At which biaxial strain in the (10-10) plane does Te (P3_221) reach a volume per atom of 32.0 Å³, within 0.1 Å³? We answer that by running PBE+D3(BJ) calculations in GPAW 26.7.0. Keep in mind that the choices are -2, -1, 0, +1 and +2 %. We can't do a run at any other setting.

The first run, at 0 %, gives 31.7 Å³. So far the result is too low. The physics helps here: stretching a crystal usually gives it more volume. Following that, we pick +2 %, which comes out at 32.3 Å³. A straight line through the last two runs hits the target at about +1.0 %. The nearest setting we can use is +1 %, which gives 32.0 Å³. That's within the tolerance of the target, so we can stop here.